This search determines the share of Si replaced by Sn that brings the volume per atom of Mg2Si (antifluorite) to 24.392 Å³, within 0.200 Å³. Calculations use PBEsol and are performed in VASP 6.6.1. Runs are available only at the following settings: 0, 25, 50, 75 and 100 %.

The first run is made at 100 % and gives 25.550 Å³.

The first run used a setting at one end of the available range and gave a value above the target. Only settings on one side remain. The next run uses 75 % and gives 24.360 Å³.

This value lies within the tolerance around the target of 24.392 Å³, so the search stops here.

Interpolating between the calculated points, 24.392 Å³ corresponds to a setting of about 75.7 %.